# Finding a match for a given elastic constant C33 in crystals of space group R3m

This memo tracks a search over 9 crystals of space group R3m. Target elastic constant C33: 165.4 GPa, within 6.0 GPa. Runs use MACE-MPA-0 in MACE, one crystal at a time. From earlier calculations, the volume per atom of every candidate is known. It is listed below.

```
candidate   volume per atom (Å³)
NbVPC                     12.614
Ta2NbVC3                  11.756
ZrWSiC                    14.228
MnCoNi2                   11.681
Ni2MoSi3                  13.886
Zn6CdO7                   13.004
Ta2Nb2SiC3                12.736
ZrVC2                     13.847
Al4NiCu2                  14.155
```

For crystals of space group R3m, earlier results show a trend: those with a larger volume per atom mostly have a lower elastic constant C33. The search uses this.

Run 1 is ZrVC2. The elastic constant C33 comes out at 308.7 GPa. Too high, so we look for a larger volume per atom. ZrWSiC has 14.228 Å³. It gives 152.4 GPa. Linear estimate from the last two results: volume per atom near 14.196 Å³. Closest remaining candidate: Al4NiCu2, at 14.155 Å³. Result: 164.5 GPa. This crystal fits the target 165.4 GPa. The search ends here, after three runs.